Re3B (Cmcm): locating the biaxial strain in the (001) plane that yields a chosen volume per atom

Using r2SCAN in VASP, runs on Re3B (Cmcm) are made at several values of biaxial strain in the (001) plane until the volume per atom comes to 12.29 Å³, within 0.01 Å³. Calculations could be carried out only at the following settings: -1.5, -1, -0.5 and 0 %.

The series began at −1 %, with a result of 12.23 Å³. The present result is too low, and because stretching a crystal usually gives it more volume, the appropriate side of the range is clear. The next run, at −0.5 %, returned 12.29 Å³. This result falls within the accepted tolerance around the target of 12.29 Å³. No further setting was tested.